# Selecting one of the crystals of space group P6_3mc by volume per atom

This section records a search among 11 crystals of space group P6_3mc for one with a volume per atom of 28.208 Å³, within 1.000 Å³. Each candidate was calculated in turn with PBEsol in VASP 6.6.1.

I already had the mean atomic mass for each candidate, as given below.

<table>
<tr><th>candidate</th><th>mean atomic mass (u)</th></tr>
<tr><td>VSiC2</td><td>26</td></tr>
<tr><td>Al5C3N</td><td>21</td></tr>
<tr><td>CuTeCN</td><td>54</td></tr>
<tr><td>Ge3Pb</td><td>106</td></tr>
<tr><td>ZrMoCS</td><td>58</td></tr>
<tr><td>AlNO4</td><td>17</td></tr>
<tr><td>RbCdI3</td><td>116</td></tr>
<tr><td>RbCdCl3</td><td>61</td></tr>
<tr><td>KSnSb</td><td>93</td></tr>
<tr><td>MgTlGe</td><td>100</td></tr>
<tr><td>RbCdBr3</td><td>88</td></tr>
</table>

For crystals of space group P6_3mc, earlier results indicate that a higher mean atomic mass mostly goes with a larger volume per atom, and I chose the candidates with this in mind.

1. For the first candidate, VSiC2, the volume per atom is 10.872 Å³.
2. Since the result is too low, the next candidate has a higher mean atomic mass. I chose RbCdBr3 (88 u), which gives 32.685 Å³.
3. Since the result is too high, the next candidate has a lower mean atomic mass. I chose RbCdCl3 (61 u), which gives 28.283 Å³.

This crystal meets the target of 28.208 Å³, and I ended the search here.